In this part we want to find which of 15 crystals that contain indium has an effective electron mass of 0.261 mₑ, within 0.020 mₑ. The effective electron mass is calculated for one candidate at a time with mBJ in VASP 6.6.1. The structures we used were relaxed beforehand with a different method, PBEsol.

Earlier calculations give us the band gap of each candidate, listed in the following table.

| candidate | structure | band gap (eV) |
|---|---|---|
| AlGaInP3 | P3m1 | 2.0 |
| AlGa3In2Sb6 | Cm | 0.6 |
| In2Cd3SnO8 | Cm | 1.8 |
| AlGa3In2P6 | Cm | 2.1 |
| LiInS2 | P3m1 | 1.9 |
| AlGa2InSb4 | Cm | 0.6 |
| Cs2GaInSe4 | I-42m | 2.8 |
| Ga2InP3 | R3 | 1.9 |
| AlGa2InO6 | R3 | 4.7 |
| Sc2GaInO6 | P-3m1 | 4.2 |
| Al3InN4 | Cm | 3.2 |
| Al3InSb2As2 | Pm | 1.3 |
| Ga3In3Sb3AsP2 | Pm | 0.4 |
| Sc2AlInN4 | I-4m2 | 2.2 |
| Al2GaIn2N5 | R3m | 1.7 |

For crystals that contain indium, a larger band gap usually goes along with a larger effective electron mass, based on earlier results. This helped us choose the next candidate.

For Sc2AlInN4, our first candidate, we get an effective electron mass of 0.570 mₑ. This is too high, so next we tried a crystal with a smaller band gap: Ga3In3Sb3AsP2, whose band gap is 0.4 eV. It gives 0.081 mₑ. From a straight line through the last two results, the target lies at a band gap of about 1.1 eV. The nearest candidate left is Al3InSb2As2, with 1.3 eV, giving 0.260 mₑ. So the answer is Al3InSb2As2, with a value of 0.260 mₑ. Getting there took three runs.